# Finding the right biaxial strain in the (0001) plane for the density of Zr2Hf2CN3 (R-3m)

At what biaxial strain in the (0001) plane does the density of Zr2Hf2CN3 (R-3m) reach 9.913 g/cm³, within 0.030 g/cm³? Calculations with PBE in Quantum ESPRESSO answer the question. Runs were possible at a fixed set of values, namely -1.5, 0, +1.5 and +3 %.

We start at 0 %. The result is 10.117 g/cm³. So far the value is too high. Physics tells us that stretching a crystal usually lowers its density. That points the search toward +1.5 %. The run there gives 9.924 g/cm³. That counts as a match for 9.913 g/cm³. The search stops after two runs.